The search covers 10 crystals of space group C2/m that contain iodine, with a target formation energy of -1.4252 eV/atom and a tolerance of 0.0400 eV/atom. Calculations are made with MACE-MPA-0 in MACE, one candidate at a time. The volume per atom of each candidate is known from earlier calculations and is listed below.

```
candidate,volume per atom (Å³)
Y4PIO4,18.706
RbAuI3,44.162
Ca4TeCI2,30.034
Ca4CSI2,26.797
CsRbLi4I6,37.625
Bi4SbIO4,21.203
Li12I2BrCl9,19.265
LiAg3I4,29.106
In4PIO4,19.579
LiPbIO,26.979
```

Among crystals of space group C2/m that contain iodine, a larger volume per atom has mostly been found together with a higher formation energy in earlier calculations, and the search is guided accordingly.

For RbAuI3, the first candidate, the formation energy comes out as -0.8346 eV/atom.

Too high. A smaller volume per atom is chosen next, that of CsRbLi4I6 (37.625 Å³), which yields -1.4369 eV/atom.

The search among the crystals ends here, since this one fulfils the condition.